# Finding a suitable ionisation energy among films with (110) faces

We ask which of 17 films with (110) faces has an ionisation energy of 6.748 eV, within 0.100 eV. The ionisation energy is calculated with PBEsol in VASP 6.6.1, one candidate at a time.

As a starting point, the following table gives the mean nearest-neighbour distance of each candidate, taken from earlier calculations.

```
candidate      crystal structure                     film  mean nearest-neighbour distance (Å)
MgSiN2(110)                I-42d                    8.2 Å                                1.792
GaAlN2(110)               P4/mmm                    8.3 Å                                2.042
PbTe(110)              rock salt                   11.4 Å                                3.119
Ta2O5(110)                  Cmmm                    7.3 Å                                1.888
CuSi2N3(110)              Cmc2_1                    4.7 Å                                1.720
CsTlICl(110)                P4mm                   13.7 Å                                3.115
Hg5Te3S2(110)                  –   12 Å, S at the surface                                2.660
BN(110)              zinc blende                   15.3 Å                                1.536
Be3Te2O(110)                   –   12 Å, O at the surface                                2.065
AlAs(110)                      –  14 Å, As at the surface                                2.446
MgSe(110)            zinc blende                   10.5 Å                                2.528
ScPdSb(110)                    –   9 Å, Sb at the surface                                2.647
ZnSiP2(110)                I-42d                    5.7 Å                                2.232
ZnSe(110)            zinc blende                   10.1 Å                                2.404
LiMgSb(110)         half-Heusler                    6.7 Å                                2.667
BeTe(110)            zinc blende                    6.0 Å                                2.382
CaV2O6(110)                 C2/m                    6.8 Å                                1.752
```

The choice of candidates is guided by earlier results for films with (110) faces, in which a larger mean nearest-neighbour distance usually came with a lower ionisation energy. Starting with Be3Te2O(110), we obtain an ionisation energy of 4.577 eV. As the value is too low, the next candidate should have a smaller mean nearest-neighbour distance. For CuSi2N3(110), with 1.720 Å, the calculation gives 5.672 eV. Since the value is too low, we move to a crystal with a smaller mean nearest-neighbour distance, namely BN(110) at 1.536 Å. Its result is 6.727 eV. This crystal is therefore the one being looked for, and the search stops.